# Screening crystals that contain tantalum for a chosen density

Among 13 crystals that contain tantalum, we seek one whose density is 7.38 g/cm³, to within 0.30 g/cm³. Each candidate is calculated in turn with r2SCAN, using VASP.

The known values of the mean atomic mass for the candidates are given in the following table.

| candidate | structure | mean atomic mass (u) |
|---|---|---|
| TaTlPb2O6 | Fm-3m | 89.6 |
| Ta2W2Si5Ge3 | Pm | 90.7 |
| TaClF3 | cubic perovskite | 54.7 |
| Ta2CN | C2/m | 97.0 |
| TaNb5P6 | Cm | 69.3 |
| TiTaNbIr9 | P4mm | 171.0 |
| TaMo2 | Fmmm | 124.3 |
| Hf2TaN | Cmmm | 138.0 |
| TaMoN | P4/nmm | 97.0 |
| TaW3C2N2 | Cm | 98.1 |
| TaMoCN | R-3m | 75.7 |
| BaSrTaAlO6 | F-43m | 52.9 |
| Hf5TaN6 | P2/m | 96.5 |

Since earlier results for crystals that contain tantalum show that a higher mean atomic mass mostly accompanies a higher density, we let the mean atomic mass guide the choice.

The first candidate is TaMoN. Its density comes out as 13.00 g/cm³. This is too high, so a crystal with a lower mean atomic mass is taken next: TaClF3, with a mean atomic mass of 54.7 u. It gives 6.84 g/cm³. This is too low, so a crystal with a higher mean atomic mass is taken next: TaNb5P6, with a mean atomic mass of 69.3 u. It gives 7.23 g/cm³. This meets the requirement, and the search is complete after three runs.